**Finding the pressure at which GeTe (R3m) reaches a given elastic constant C33**

Search for the pressure that brings the elastic constant C33 of GeTe (R3m) to 84.0 GPa, within 2.0 GPa, using PBEsol calculations in VASP. Possible settings for the runs: 0, 1.5, 3 and 4.5 GPa only.

The first calculation, at 4.5 GPa, comes out at 94.2 GPa. An end setting was used first and its value is too high. Only one side is left to search, and 3 GPa comes next, with 84.1 GPa. That meets the target of 84.0 GPa within tolerance. No further runs needed.